At which share of Te replaced by Se does the volume per atom of HgTe (zinc blende) come to 30.4 Å³, within 0.3 Å³? This was determined from PBE+D3(BJ) calculations performed in SIESTA. Runs are available at 0, 25, 50, 75 and 100 % and at no other settings.

We began at 25 %, which yielded 33.7 Å³. The value is too high, and one point alone does not indicate the direction of the trend. A second run at 50 % gave 32.3 Å³. A linear estimate based on the last two runs places the target near 84 %. We therefore calculated at 75 %, the closest available setting, and obtained 31.0 Å³. Since the step did not go far enough, the next point was taken beyond it, at 100 %, giving 29.6 Å³. No setting met the tolerance. The target of 30.4 Å³ lies between the results for 75 % and 100 %, which are neighbouring settings, but neither result is close enough. The nearer of the two is 75 %, with 31.0 Å³, and linear interpolation between them places the target at about 86 %.